Screening crystals that contain aluminium by longitudinal speed of sound

We want to find, among 10 crystals that contain aluminium, one with a longitudinal speed of sound of 7.51 km/s give or take 0.20 km/s. Each candidate is calculated in turn using SevenNet with SevenNet-l3i5.

Each candidate's mean nearest-neighbour distance is known from previous calculations and is listed below.

```
candidate     structure  mean nearest-neighbour distance (Å)
AlInAsP            P3m1                                2.467
Al4PN3               Pm                                1.957
Al7Ni5Pt2          P2/m                                2.504
Al3Ni2Rh          P-3m1                                2.530
SrLiAl         P6_3/mmc                                3.124
NbAlO4            I-4m2                                1.951
ScAlN2           P4/mmm                                2.168
AlGa2InSb3As         Cm                                2.620
GaAlAs2           P-4m2                                2.488
AlIn3N4              Pm                                2.040
```

Among crystals that contain aluminium, a larger mean nearest-neighbour distance has mostly gone with a lower longitudinal speed of sound in earlier results, and the search uses this to choose candidates.

The first candidate is AlInAsP, and its longitudinal speed of sound comes out at 5.07 km/s. The result is below the target. Next is AlIn3N4, whose mean nearest-neighbour distance is smaller at 2.040 Å, and it comes out at 6.05 km/s. Below target. Going to a smaller mean nearest-neighbour distance, we calculate NbAlO4 (1.951 Å) and get 7.61 km/s. This is the crystal we were looking for, and the search ends here.